## Search over pressure for a set mean nearest-neighbour distance in HfZn2SnO6 (R3)

For HfZn2SnO6 (R3), the pressure is varied until the mean nearest-neighbour distance comes within 0.0020 Å of 1.9796 Å. All runs use PBEsol in VASP 6.6.1. Only 0, 4, 8 and 16 GPa can be used as settings.

The first run, at 0 GPa, gives 2.0002 Å. The last result was too high. The choice of the next setting follows from the fact that pressure usually brings the atoms closer together. That setting is 4 GPa. It yields 1.9903 Å. The next setting comes from a straight line through the last two runs, which gives about 8.3 GPa. The nearest available choice is 8 GPa. The run there gives 1.9802 Å. The result meets the target within the tolerance. No further runs are needed.

Runs, in the order performed:

\begin{tabular}{lr}
\hline
pressure (GPa) & mean nearest-neighbour distance (Å) \\
\hline
0 & 2.0002 \\
4 & 1.9903 \\
8 & 1.9802 \\
\hline
\end{tabular}